Finding the pressure that gives SnS2 (CdI2 type) a chosen static permittivity

PBE+D3(BJ) calculations in VASP 6.6.1 are used to find the pressure at which the static permittivity of SnS2 (CdI2 type) equals 17.3 to within 0.1. Runs are available at 0, 1.5, 3, 4.5 and 6 GPa and at no other settings.

Starting at 3 GPa, we get a result of 16.9. That is below the target. To learn which way to go we need a second point, and at 6 GPa the result is 17.7. Fitting a straight line through the last two runs, we expect the target near 4.5 GPa. The closest setting available is 4.5 GPa, and there the result is 17.3. That is within the tolerance, and the search stops here, after three runs in total.